**Search for the biaxial strain in the (001) plane that gives Zn4CdO5 (Cm) a target volume per atom**

At which biaxial strain in the (001) plane does Zn4CdO5 (Cm) have a volume per atom of 12.62 Å³? A deviation of up to 0.01 Å³ is accepted. The search uses PBEsol calculations run in VASP. No runs can be made at settings other than -1.6, -0.8, 0, +0.8 and +1.6 %.

Run 1: 0 %. Result: 12.60 Å³. Status: the value is too low. Known relation: stretching a crystal usually gives it more volume. Next setting: +0.8 %. Result: 12.66 Å³. The settings 0 % and +0.8 % are neighbours in the range. The target of 12.62 Å³ lies between their results. Neither result is within the tolerance. The closer one is 0 %, with 12.60 Å³. A straight line between the two results reaches the target at about +0.27 %.